## The strain along [001] under uniaxial stress that gives MgFeF4 (Cmmm) a chosen volume per atom

This entry finds the strain along [001] under uniaxial stress at which the volume per atom of MgFeF4 (Cmmm) reaches 11.986 Å³, within 0.005 Å³. Calculations with PET-OMat-S in UPET supply each value. Only the settings -2.25, -1.5, -0.75 and 0 % are available for this search.

A first run at 0 % returns 12.081 Å³. The value so far is too high. Since stretching a crystal usually gives it more volume, the search moves to -0.75 %, which gives 12.049 Å³. The last two runs, joined by a straight line, point to about -2.23 %. The search takes -2.25 %, the nearest available, and obtains 11.984 Å³. This lies within the tolerance, so the search stops here.